The question taken up next concerns B2PN (Pmm2): which pressure gives it a volume per atom of 12.104 Å³, to within 0.030 Å³? It is settled by calculations with GFN1-xTB in tblite. Calculations are available at 0, 0.5, 1 and 1.5 GPa and at no other settings.

At 0 GPa, the starting point, the result is 12.379 Å³. So far the result is too high. It is known that pressure lowers the volume per atom, and this points the search toward 1 GPa. The value there is 11.915 Å³.

A straight line through the last two runs reaches the target at about 0.59 GPa. The nearest available setting is 0.5 GPa, which gives 12.122 Å³. With this result inside the tolerance, the search stops here, having taken three runs.

In the table below, the runs are listed once more, in the order in which they were performed.

| pressure (GPa) | volume per atom (Å³) |
|---|---|
| 0 | 12.379 |
| 1 | 11.915 |
| 0.5 | 12.122 |